Which of 11 crystals that contain chlorine has a band gap of 3.203 eV, within 0.200 eV? Candidates are calculated one at a time with PBE0@PBE using GPAW. The input structures had been relaxed with PBE.

For every candidate, the mean atomic mass is already available. The list follows.

```
candidate           mean atomic mass (u)
CsAgAuCl3 (Ama2)                   90.68
AgCl (rock salt)                   71.66
NaLiBrCl (R3m)                     36.32
YClO (P4/nmm)                      46.79
Cs5ICl4 (P4/mmm)                   93.33
CsKAgSbCl6 (F-43m)                 61.43
Ba2HCl2F (P-4m2)                   60.93
Cs2BrCl (P4mm)                     95.29
CsRbMg2Cl6 (P-6m2)                 47.97
Cs2Au2I3Cl3 (Fmm2)                114.68
CdHClO (P6_3mc)                    41.22
```

The choice of candidate relies on earlier results for crystals that contain chlorine. In those results, the band gap is mostly smaller where the mean atomic mass is higher.

First, CdHClO is calculated. It gives 4.610 eV. This lies above the target. Next is CsKAgSbCl6, whose mean atomic mass is higher, at 61.43 u. Its result is 3.029 eV. The result is within the tolerance of the target. This crystal is the answer, found after two runs.